This memo sets out a search for the share of Ta replaced by Ti giving Ta (bcc) a density of 7.4 g/cm³ within 0.6 g/cm³, using PBE calculations in GPAW 26.7.0. Only the settings 0, 25, 50, 75 and 100 % are available for calculation.

The first run, at 25 %, gives 13.6 g/cm³.

The result exceeds the target, but one run cannot show the trend. A second run at 75 % gives 7.7 g/cm³. The value falls within tolerance, which concludes the search after two runs.